**A target elastic constant C33 among crystals that contain niobium**

Among 14 crystals that contain niobium, we look for one with an elastic constant C33 of 531.66 GPa ± 10.00 GPa. Candidates are calculated one by one with MACE-MPA-0 in MACE 0.3.16. Each candidate's volume per atom is already available from earlier calculations, as shown here.

```
candidate           volume per atom (Å³)
Hf2TiNbO8 (P-42m)                   10.8
Nb2VCN2 (P-6m2)                     10.4
Nb3Mo3C4 (P4mm)                     12.4
NbSi2BiO8 (I-4m2)                   12.0
NbCr2WN2 (P4/nmm)                   11.0
TaNbCN (P4/mmm)                     11.1
HfTaNbRu3 (P4mm)                    16.4
NbAlC2 (R-3m)                       10.8
Ba2NbRuO6 (P4/mmm)                  14.0
Li16Nb2P8O (R-3)                    16.0
HfNb2CN2 (P3m1)                     11.3
ZrNbWN3 (I4mm)                      11.4
NbN (I4_1md)                        11.0
NbSi4Ge2C3 (P3m1)                   14.0
```

Earlier results for crystals that contain niobium show that those with a larger volume per atom mostly have a lower elastic constant C33. This guides the choice. The first calculation, for Nb3Mo3C4, gives an elastic constant C33 of 510.13 GPa. Since the value falls short of the target, we pick ZrNbWN3, with a smaller volume per atom of 11.4 Å³. Its result is 466.45 GPa. The result for ZrNbWN3 moved away from the target, against the rule of thumb, so the volume per atom is not all that counts. The search continues. To raise the value, the next choice has a smaller volume per atom: Nb2VCN2, with 10.4 Å³, giving 526.76 GPa. This crystal is the match, and the search concludes.